### Matching a wanted Fermi velocity within a set of crystals of the NiAs type

Which of 11 crystals of the NiAs type has a Fermi velocity of 3.673 ×10⁵ m/s, within 0.200 ×10⁵ m/s? The Fermi velocity is calculated for one candidate at a time with PBEsol in FLEUR. The structures used here are those obtained from an earlier relaxation with PBE. Known values of mean atomic mass for the candidates are listed in the following table.

```
candidate  mean atomic mass (u)
MnS                          43
CuSn                         91
ErS                         100
ZnTe                         96
InBi                        162
NbP                          62
CoSn                         89
TaGe                        127
PdS                          69
BiSb                        165
MnP                          43
```

Previous calculations on crystals of the NiAs type show that a higher Fermi velocity is mostly found together with a higher mean atomic mass. The next candidate is chosen with this in mind.

CuSn is calculated first. Its Fermi velocity is 11.397 ×10⁵ m/s. Since the value exceeds the target, the next candidate has a lower mean atomic mass. This is MnP (43 u), which yields 3.170 ×10⁵ m/s. Being too low, the last result points to a higher mean atomic mass. NbP, with 62 u, is calculated next and gives 3.564 ×10⁵ m/s. This crystal therefore meets the requirement, and the search concludes after three runs.